For NiPdPt2Si4 (Pm), I need the biaxial strain in the (100) plane that brings the strain normal to the plane to 2.59 %, within 0.20 %. The runs use MACE-MPA-0 in MACE 0.3.16. The available settings are -2.4, -1.2, +1.2 and +2.4 %, and nothing in between.

I begin with +1.2 % and get -1.03 %.

So far the result is too low. I know that a crystal that is stretched in a plane usually gets thinner across it. That points to -2.4 %, and there I got 2.49 %.

This is within tolerance: 2.49 % at -2.4 %, after two runs.